Which of 11 crystals of space group Pn-3m has a volume per atom of 12.489 Å³, within 0.800 Å³? To answer this, candidates are calculated one after another with PBE in VASP 6.6.1. The following table gives the known mean atomic mass of each candidate.

| candidate | mean atomic mass (u) |
|---|---|
| Li2MnCd2Si3 | 47.24 |
| Li2O | 9.96 |
| Hg3As2 | 150.32 |
| Na2O | 20.66 |
| Ag2O | 77.25 |
| Zn3Bi2 | 122.82 |
| Hg3P2 | 132.74 |
| Hg3Bi2 | 203.95 |
| Hg3Sb2 | 169.06 |
| Cu2O | 47.70 |
| MnGa2Ni3W2 | 92.27 |

Earlier results for crystals of space group Pn-3m show that those with a higher mean atomic mass mostly have a larger volume per atom. This was used to guide the choice of the next candidate.

1. We start with Hg3As2, which gives a volume per atom of 28.489 Å³.
2. Too high, so a crystal with a lower mean atomic mass is tried: Na2O, at 20.66 u, which gives 21.503 Å³.
3. Since the value is too high, the next candidate is Li2O, with a lower mean atomic mass of 9.96 u. Its result is 12.109 Å³.

The result for Li2O, 12.109 Å³, is close enough to 12.489 Å³, and the search ends here.